## Locating the strain along [010] under uniaxial stress at which Mg3ZnO4 (Cmmm) reaches a target volume per atom

For Mg3ZnO4 (Cmmm), we vary the strain along [010] under uniaxial stress until the volume per atom matches 9.342 Å³ within 0.005 Å³. All runs use rigid-ion Morse in LAMMPS 22 Jul 2025. The available settings are limited to -2.4, -1.6, -0.8 and 0 %.

The first run, at 0 %, gives 9.408 Å³. So far the result is too high. From physics, stretching a crystal usually gives it more volume. This points to -0.8 %, and the run gives 9.373 Å³. From a straight line through the two most recent runs, the target lies at roughly -1.51 %. At -1.6 %, the closest available setting, we find 9.340 Å³. The search ends at -1.6 %, which gives 9.340 Å³ and thus meets the target.